Matching a target mean nearest-neighbour distance within a set of crystals of three elements

The task is to find, among 15 crystals of three elements, a crystal whose mean nearest-neighbour distance is 2.518 Å within 0.030 Å. We use HISS in the unnamed plane-wave code and calculate one candidate after the other. The table below lists the mean atomic mass of each candidate, which is already known.

| candidate | structure | mean atomic mass (u) |
|---|---|---|
| SrCuO2 | Cmcm | 46 |
| ZnGeO3 | R3c | 37 |
| Al3InN4 | Pmm2 | 31 |
| YCuTe2 | I-42d | 102 |
| BaMgIn3 | I-4m2 | 101 |
| Nb2CoSi2 | Immm | 60 |
| Ba3AlO5 | I4/mcm | 58 |
| Pd4SiGe | P4/mmm | 88 |
| FeCo2Ge | Heusler | 62 |
| B2AsP | P-4m2 | 32 |
| Y3GaO | Pm-3m | 70 |
| MgHfN2 | P3m1 | 58 |
| NbVO4 | Pmn2_1 | 35 |
| Pd3PtSi4 | Pm | 78 |
| Nb2PtSi2 | Immm | 87 |

For crystals of three elements, a higher mean atomic mass mostly goes with a larger mean nearest-neighbour distance, according to earlier results. This helps us decide which candidate to try.

1. Starting with Nb2CoSi2, we get a mean nearest-neighbour distance of 2.378 Å.
2. The result is below the target. We therefore pick a crystal with a higher mean atomic mass, Y3GaO (70 u), and get 2.535 Å.

The result is within the tolerance, and this crystal is the one the search was after.